### The elastic constant C11 of crystals that contain yttrium: a targeted search

Among 11 crystals that contain yttrium, a crystal is sought whose elastic constant C11 equals 40.9 GPa to within 10.0 GPa. Candidates are calculated one after the other with LDA in SIESTA. The formation energy of each candidate is known from earlier calculations and is listed below.

| candidate | structure | formation energy (eV/atom) |
|---|---|---|
| YAgO2 | R-3m | -2.585 |
| LiYTe2 | R-3m | -1.373 |
| YAlN2 | R-3m | -1.878 |
| LiYCu4 | F-43m | -0.179 |
| YSc2GaN4 | P4/mmm | -1.904 |
| YSc2InN4 | P4/mmm | -1.839 |
| YAsO4 | I4_1/amd | -2.631 |
| YAlAs2 | P4/mmm | -0.808 |
| YInN2 | P4/mmm | -1.226 |
| Li2Y | cubic Laves | 0.116 |
| YSc2InN4 | I-4m2 | -1.860 |

Among crystals that contain yttrium, a higher formation energy has mostly gone with a lower elastic constant C11 in earlier results, and the search makes use of this.

The search begins with LiYTe2, which gives 81.4 GPa. This is too high, so a crystal with a higher formation energy is taken next: YInN2, whose formation energy is -1.226 eV/atom. It gives 331.8 GPa. For YInN2, the result deviates further from the target, which the rule of thumb does not predict. Factors other than the formation energy evidently contribute, and the search continues. As the value exceeds the target, the next candidate is chosen with a higher formation energy. This is Li2Y (0.116 eV/atom), which yields 46.2 GPa. This crystal is the one looked for, and no further candidates need to be examined.